The aim here is to find the biaxial strain in the (001) plane at which Hf2TiNbN4 (Pmn2_1) has an in-plane stress of -7.694 GPa, within 1.000 GPa, using PET-OMAD-S calculations in UPET. Runs are possible at -2, -1, +1 and +2 % and at no other setting.

The search begins with a run at -1 %. The result is -5.487 GPa. Because more stretching needs more tensile stress and the current value is too high, the workflow selects -2 % as the next setting. It returns -11.386 GPa. As the neighbouring settings -2 % and -1 % bracket -7.694 GPa but both miss the tolerance, the search closes without a result. The nearest value is -5.487 GPa, obtained at -1 %, and a straight line between the two results meets the target at approximately -1.4 %.